Finding the pressure that gives HfWMo2N4 (P3m1) a chosen mean nearest-neighbour distance

The question here is at which pressure the mean nearest-neighbour distance of HfWMo2N4 (P3m1) reaches 2.1915 Å, within 0.0009 Å. We answer it with r2SCAN calculations in VASP 6.6.1. The available settings are limited to 0, 2.5, 5, 7.5 and 10 GPa.

Our first try is at 7.5 GPa, which gives 2.1767 Å. Our current value is too low, and pressure usually brings the atoms closer together. The search therefore moves to 2.5 GPa, which gives 2.1858 Å. A straight line through the last two runs reaches the target at about -0.6 GPa. The nearest setting available is 0 GPa, which gives 2.1909 Å. This is close enough to the target, and no further runs are needed.

For reference, here are all of these runs again, in the order they were carried out.

<table>
<tr><th>pressure (GPa)</th><th>mean nearest-neighbour distance (Å)</th></tr>
<tr><td>7.5</td><td>2.1767</td></tr>
<tr><td>2.5</td><td>2.1858</td></tr>
<tr><td>0</td><td>2.1909</td></tr>
</table>